This section determines the pressure at which WMoO6 (P2_1/m) attains a lattice parameter b of 5.2289 Å, within 0.0040 Å, using PBEsol calculations carried out in SIESTA 5.4.2. Calculations are available at 0, 4, 8 and 12 GPa and at no other settings.

Starting at 0 GPa gives a value of 5.3103 Å. With the current result too high, the next step follows from the fact that pressure usually shortens the lattice parameters. That step is 8 GPa, and its value is 5.2569 Å. Fitting a straight line to the last two runs gives an estimate of about 12.2 GPa for the target. With 12 GPa as the nearest available setting, the result is 5.2279 Å. With this result inside the tolerance, the search stops here, having taken three runs.